We have been determining, by calculation with BKS in LAMMPS, which strain along [110] under uniaxial stress gives SiO2 (rutile) a density of 4.385 g/cm³ to within 0.005 g/cm³. Our runs are restricted to -2, -1, 0, +1 and +2 %, which means any answer must come from among these points.

Our starting point was 0 %, where the calculation gave 4.362 g/cm³. The value obtained so far was too low, and since stretching a crystal usually lowers its density, the search moved to -1 %, which gave 4.387 g/cm³. That is close enough to the target of 4.385 g/cm³, and no further runs were needed. An interpolation between the runs puts the setting for exactly 4.385 g/cm³ at roughly -0.92 %.